Which of 10 crystals with the Heusler structure has a maximum atomic spin moment of 3.7 μB, within 0.1 μB? We answer this by calculating the maximum atomic spin moment of one candidate after another with PBEsol in GPAW 26.7.0. Structural relaxation had been carried out with PBE before the present calculations. For each candidate, the density of states near the Fermi level from earlier calculations is given below.

```
candidate  DOS within 0.2 eV of the Fermi level (states/eV per atom)
CoAg2Pb                                                         1.33
MnGaNi2                                                         0.69
AlCoAg2                                                         1.20
CoAg2Ru                                                         1.16
MnGaCo2                                                         0.59
Mn2CdHg                                                         0.57
MnNi2Sn                                                         0.66
CdCo2Hg                                                         2.09
MnTlNi2                                                         0.71
MnInNi2                                                         0.69
```

The choice of candidates follows a trend from earlier results for crystals with the Heusler structure: a higher density of states near the Fermi level mostly comes with a smaller maximum atomic spin moment.

MnGaNi2 is calculated first and gives a maximum atomic spin moment of 3.3 μB.

To raise the result, we select Mn2CdHg, with a lower density of states near the Fermi level of 0.57 states/eV per atom. Its value is 3.7 μB.

This crystal meets the target, and no further candidates are examined.